**Finding the right biaxial strain in the (0001) plane for a chosen in-plane stress in SnS2 (CdI2 type)**

The aim is to find the biaxial strain in the (0001) plane that gives SnS2 (CdI2 type) an in-plane stress of 1.470 GPa, within 0.300 GPa. This is worked out with a series of calculations using SevenNet-0+D3(BJ) in SevenNet. Results can be obtained for -2.4, -1.2, +1.2 and +2.4 % and nothing in between.

We start at +2.4 % and get 2.867 GPa. The value so far is too high. Since more stretching needs more tensile stress, the next setting to try is +1.2 %, which gives 1.509 GPa. With this result inside the tolerance, the search is complete after two runs.